Finding the pressure at which Mg3BiAs2P (P-6m2) reaches a target maximum zone-centre phonon frequency without LO shift

Which pressure gives Mg3BiAs2P (P-6m2) a maximum zone-centre phonon frequency without LO shift of 435.3 cm⁻¹? We accept results within 1.0 cm⁻¹. The calculations use UPET with PET-OMAD-S+D3(BJ). The choice is limited to 0, 0.5, 1, 1.5 and 2 GPa. A run at a setting in between is not possible.

Our first calculation is at 0 GPa. It yields 424.1 cm⁻¹. We started at an extreme setting. The value there is too low. This leaves settings on one side only. Next comes 1 GPa, with a result of 435.6 cm⁻¹. That is within the tolerance, so the search stops here. By interpolation, the setting for exactly 435.3 cm⁻¹ is about 0.974 GPa.